# Tuning the lattice parameter a of SrZn2Sb2 (P-3m1) through the pressure

Aim: find the pressure at which SrZn2Sb2 (P-3m1) has a lattice parameter a of 4.4024 Å, within 0.0090 Å, using PET-MAD-S 1.6 in UPET 0.3.1. Settings are limited to 0, 2, 4, 6 and 8 GPa.

At 0 GPa, the first run gives 4.5080 Å. The current result is too high. This points to 4 GPa, because pressure usually shortens the lattice parameters, and the run at 4 GPa gives 4.4067 Å. That is close enough to the target of 4.4024 Å, and the search stops after two runs.